This search covers 9 crystals of space group P3m1 that contain carbon and targets a Fermi velocity of 2.034 ×10⁵ m/s within 0.100 ×10⁵ m/s. The Fermi velocity is calculated for each candidate in turn, with revPBE in GPAW. From earlier calculations, the candidates have the following values of mean nearest-neighbour distance.

```
candidate  mean nearest-neighbour distance (Å)
TiMoC                                    2.127
HfTaCN                                   2.245
TaMoCN                                   2.188
TiNbC                                    2.161
TiTaCN                                   2.182
TiWC                                     2.129
HfMoC                                    2.196
ZrTaCN                                   2.250
TiTaC                                    2.165
```

In earlier results for crystals of space group P3m1 that contain carbon, candidates with a larger mean nearest-neighbour distance were mostly those with a higher Fermi velocity. This informs which one we try next. We start with TiNbC, which gives 2.464 ×10⁵ m/s. To bring the value down, the search moves to a smaller mean nearest-neighbour distance and takes TiWC (2.129 Å), which gives 2.180 ×10⁵ m/s. The value is above the target. The next candidate should have a smaller mean nearest-neighbour distance. TiMoC has 2.127 Å, and it gives 1.966 ×10⁵ m/s. This is the crystal we were after, which completes the search.